The volume per atom of HfNi4As2 (P4_2/mnm) depends on the share of As replaced by P. The setting at which it reaches 12.84 Å³, within 0.05 Å³, is located here by calculations with PBEsol in VASP 6.6.1. Only the settings 0, 25, 50, 75 and 100 % are accessible to calculation.

Starting at 25 %, one obtains 12.60 Å³.

Being too low, this value calls for a second run, since the direction of change cannot be inferred from one result. At 75 % the value is 12.05 Å³.

Drawing a straight line through the two most recent results, one expects the target at roughly 3 %. At 0 %, the nearest setting to this, the value is 12.86 Å³.

This value lies within the tolerance, so no further runs are needed.